Question: at which pressure does the band gap of KMgF3 (cubic perovskite) reach 8.54 eV, within 0.04 eV? I answer it with r2SCAN calculations in Quantum ESPRESSO 7.5. Before these calculations I had relaxed all crystal structures with PBEsol. Runs are possible at 0, 3, 6 and 9 GPa only, so I have to work with those points.

First run at 9 GPa: 9.07 eV. Result of the first run too high, and that run used the extreme setting at its end of the range. So I can only move one way. 3 GPa gives 8.56 eV. That is within the tolerance, so I stop here after two runs.